One candidate at a time, r2SCAN+D3(BJ) calculations in VASP 6.6.1 give the density of states near the Fermi level of 9 crystals of space group C2/m that contain tellurium until one reaches 0.281 states/eV per atom, within 0.010 states/eV per atom.

The mean atomic mass is already known for every candidate:

| candidate | mean atomic mass (u) |
|---|---|
| Sb2AsTe2 | 114.73 |
| TaPt2Te6 | 148.52 |
| Zr2TiTe6 | 110.66 |
| TaTe2 | 145.38 |
| NbTe2 | 116.04 |
| NbSnTe4 | 120.34 |
| Hf3Te2Se2S2 | 112.53 |
| In4Te3S3 | 93.83 |
| GaSbTeSe2 | 95.41 |

For crystals of space group C2/m that contain tellurium, a higher mean atomic mass has mostly come with a higher density of states near the Fermi level in earlier results, and the choice uses this.

First up: NbSnTe4. Result: 0.401 states/eV per atom. To bring the value down, the next candidate has a lower mean atomic mass: Zr2TiTe6 (110.66 u). It returns 0.285 states/eV per atom. This is the crystal that was looked for.